## Finding the pressure at which MgZn3O4 (Cm) reaches a chosen lattice parameter b

The aim here is to find the pressure at which the lattice parameter b of MgZn3O4 (Cm) reaches 3.2082 Å, within 0.0020 Å. This is done with calculations using PBEsol in VASP. No settings other than 0, 2.5, 5 and 7.5 GPa can be used in the calculations.

The search starts at 0 GPa, where the result is 3.2552 Å. The current result is too high. From physics it is known that pressure usually shortens the lattice parameters. Following this, the next run used 2.5 GPa and gave 3.2383 Å.

From the last two runs, a straight line would reach the target near 7.0 GPa. Since the nearest available setting is 7.5 GPa, the next run uses it and gives 3.2094 Å. This result is close enough to the target of 3.2082 Å, and the search stops after three runs.

For reference, the runs described so far are summarised below in the order in which they were done.

| pressure (GPa) | b (Å) |
|---|---|
| 0 | 3.2552 |
| 2.5 | 3.2383 |
| 7.5 | 3.2094 |